Among 10 point defects in crystals that contain tin, we look for one whose change in volume per atom is 1.802 %, allowing 0.100 %. Each candidate's change in volume per atom is calculated in turn using PBE+D3(BJ) in VASP 6.6.1.

Each candidate has already had its distance to the site's neighbours calculated, and these earlier results are summarised below.

```json
[
  {"candidate": "HfSnSeS3", "crystal structure": "P3m1", "defect": "Zr-doped, cell of 24 atoms", "mean distance to neighbours (Å)": 2.62},
  {"candidate": "Sn3Se4S2", "crystal structure": "P3m1", "defect": "Cl-doped, cell of 36 atoms", "mean distance to neighbours (Å)": 2.78},
  {"candidate": "Sn2SeS3", "crystal structure": "P3m1", "defect": "V-doped, cell of 36 atoms", "mean distance to neighbours (Å)": 2.40},
  {"candidate": "Sn2TeS3", "crystal structure": "P3m1", "defect": "Sb-doped, cell of 24 atoms", "mean distance to neighbours (Å)": 2.85},
  {"candidate": "ZnSnSe2", "crystal structure": "R3m", "defect": "25% Al", "mean distance to neighbours (Å)": 2.39},
  {"candidate": "GeSn4Se5S5", "crystal structure": "P3m1", "defect": "25% Bi", "mean distance to neighbours (Å)": 2.84},
  {"candidate": "PtSnSe2S2", "crystal structure": "P3m1", "defect": "As-doped, cell of 36 atoms", "mean distance to neighbours (Å)": 2.46},
  {"candidate": "Sn3Se2S4", "crystal structure": "P-3m1", "defect": "25% I", "mean distance to neighbours (Å)": 3.09},
  {"candidate": "HfSn3Se6S2", "crystal structure": "P3m1", "defect": "As-doped, cell of 36 atoms", "mean distance to neighbours (Å)": 2.69},
  {"candidate": "ZrSnSe3S", "crystal structure": "P3m1", "defect": "Br-doped, −1% biaxial strain in the (0001) plane, cell of 24 atoms", "mean distance to neighbours (Å)": 2.80}
]
```

To decide which candidate to try, we rely on earlier results for point defects in crystals that contain tin, in which those with a larger distance to the site's neighbours mostly also have a larger change in volume per atom.

GeSn4Se5S5 with 25% Bi is calculated first, and its change in volume per atom is 0.984 %. The value is too low. A larger distance to the site's neighbours should help, so we take Sb-doped Sn2TeS3, whose distance to the site's neighbours is 2.85 Å, and obtain 1.790 %. This crystal satisfies the target of 1.802 %, which ends the search.